In this example, the question is which of 13 crystals that contain niobium has a density of 7.5 g/cm³, within 0.3 g/cm³. We calculate the density for one candidate at a time, using PBE in VASP. Before starting, here is the mean atomic mass of each candidate, which is already known.

| candidate | structure | mean atomic mass (u) |
|---|---|---|
| Hf3NbO8 | Amm2 | 63.03 |
| LiNbSO | P222_1 | 36.98 |
| Nb3CN2 | Amm2 | 53.12 |
| Nb2SbAsO10 | Pm | 38.75 |
| NbAlC2 | P6_3mc | 35.98 |
| TiTaNbC3 | P3m1 | 59.63 |
| TaNbC2 | Pm | 74.47 |
| NbCo2Ni | Pmm2 | 67.37 |
| TaNb2Al7Cu | Cm | 56.29 |
| TiNb3N4 | Pm-3m | 47.83 |
| ZrNb3O8 | Pmm2 | 41.49 |
| Nb3Ag | Cu3Au type | 96.65 |
| Nb3W3C2N4 | Cm | 75.86 |

For crystals that contain niobium, earlier results show a common pattern: when the mean atomic mass is higher, the density is mostly higher as well. Let's use that to pick candidates.

The first candidate is Hf3NbO8, and its density comes out as 9.4 g/cm³.

The value lies above the target. A crystal with a lower mean atomic mass is therefore next: Nb3CN2, whose mean atomic mass is 53.12 u. It gives 7.5 g/cm³.

This crystal matches the target, which ends the search after two runs.